In this example we search 11 indium-doped crystals for one with a substitution energy of 1.21 eV, within 0.10 eV. Each candidate's substitution energy is calculated in turn with r2SCAN in VASP 6.6.1.

Before we begin, it helps to look at the change in volume per atom of each candidate, known from earlier calculations.

| candidate | crystal structure | defect | change in volume (%) |
|---|---|---|---|
| Ge2SiN4 | spinel | In-doped, cell of 28 atoms | 3.141 |
| Si3Ge3SnC | Pmm2 | In-doped, cell of 32 atoms | −1.321 |
| Si3Ge3N8 | R3 | In-doped, cell of 28 atoms | 3.596 |
| Zr3Au | Pm-3n | In-doped, cell of 32 atoms | 0.823 |
| Cr2CdO4 | spinel | In-doped, cell of 28 atoms | 0.588 |
| GeSb2Te4 | R-3m | In-doped, cell of 28 atoms | 0.979 |
| Cd6SeS5 | Cm | In-doped, cell of 36 atoms | 0.979 |
| Li2CdAu | Heusler | In-doped, cell of 32 atoms | 0.602 |
| Ge4SnC | P3m1 | In-doped, cell of 24 atoms | −0.671 |
| Mg3ZnGe2O8 | R-3m | In-doped, cell of 28 atoms | 3.739 |
| Cr2CoO4 | spinel | In-doped, cell of 28 atoms | 3.144 |

A helpful pattern from earlier results on indium-doped crystals is that a larger change in volume per atom usually comes with a higher substitution energy. We follow it when choosing. We begin with In-doped Cr2CoO4, which gives a substitution energy of 0.79 eV. That falls short of the target, so we choose a candidate with a larger change in volume per atom, namely In-doped Mg3ZnGe2O8 at 3.739 %. The calculation gives 2.76 eV. Since the value is too high, we look for a smaller change in volume per atom. In-doped Si3Ge3N8 has 3.596 %, and its result is 2.58 eV. Let us take stock after three runs. The results and the rule we followed both point to change in volume per atom between 3.144 % and 3.596 % for the crystal we are looking for. Unfortunately, no untried candidate lies in that window, and so we stop. For the record, In-doped Cr2CoO4 came closest, with 0.79 eV.